At which biaxial strain in the (0001) plane does the band gap of GaBP2 (P3m1) come to 0.740 eV, within 0.020 eV? The search answers this with SCAN calculations in GPAW. Calculations are available only at 0, +1.2, +2.4 and +3.6 %.

At 0 %, the first run gives 0.599 eV. A value that is too low came from the first run. That run used a setting at the end of the range. The remaining candidates all lie on one side. +1.2 % comes next. The result is 0.728 eV. This is within the tolerance. The search ends here.